**Crystals that contain silicon: selection by band gap**

Objective: a band gap of 0.63 eV ± 0.03 eV among 8 crystals that contain silicon. Method: r2SCAN+rVV10 in VASP, one candidate per run. All structures were first relaxed with HSE06 and then used as input.

Values of mean atomic mass, available for all candidates, are given in the following table.

```
candidate      structure  mean atomic mass (u)
Ag2HgSiTe3O           Cm                 105.4
MnCu2SiS4         Pmn2_1                  42.3
CdCuAgSiTe4          I-4                 102.8
Ag2HgSiTe2SeO         Cm                  99.3
CdCu2SiS4         Pmn2_1                  49.5
CdSiAs2            I-42d                  72.6
ZnCu2SiS4         Pmn2_1                  43.6
CuAgHgSiTe4          I-4                 113.8
```

The choice of candidates follows a trend seen earlier for crystals that contain silicon. Where the mean atomic mass is higher, the band gap is mostly smaller. Ag2HgSiTe3O is calculated first and gives 0.57 eV. Below target. The next candidate, CdCuAgSiTe4, has a lower mean atomic mass of 102.8 u and returns 0.62 eV. The value agrees with 0.63 eV within tolerance, which identifies this crystal as the one being searched for.